**Pressure as a means to set the lattice parameter a of GeTe (R3m)**

This section finds the pressure at which GeTe (R3m) has a lattice parameter a of 4.110 Å, within 0.005 Å. The runs use r2SCAN in GPAW 26.7.0. The calculations cover only the settings 0, 1.5, 3 and 4.5 GPa.

The first setting is 0 GPa. It gives 4.178 Å.

So far the value is too high. It is known that pressure usually shortens the lattice parameters. The search therefore moves to 3 GPa, which gives 4.121 Å.

The value moved toward the target but did not reach it. So the next run is at 4.5 GPa, further along. It gives 4.095 Å.

The search ends without a match. 3 GPa and 4.5 GPa are adjacent settings, and their results bracket 4.110 Å. Neither is close enough. 3 GPa comes closest, at 4.121 Å. Between the two, a straight line crosses 4.110 Å at about 3.6 GPa.